For CdTe (rock salt), I searched for the biaxial strain in the (110) plane that gives a density of 7.25 g/cm³ within 0.01 g/cm³, using calculations with AM05 in Quantum ESPRESSO. I could only run the calculations at -1.5, -0.75, 0, +0.75 and +1.5 %.

My first run, at 0 %, gave 7.30 g/cm³. The value so far was too high. Since stretching a crystal usually lowers its density, I moved to +0.75 %, which gave 7.25 g/cm³. The result is within the tolerance, which ended the search after two runs.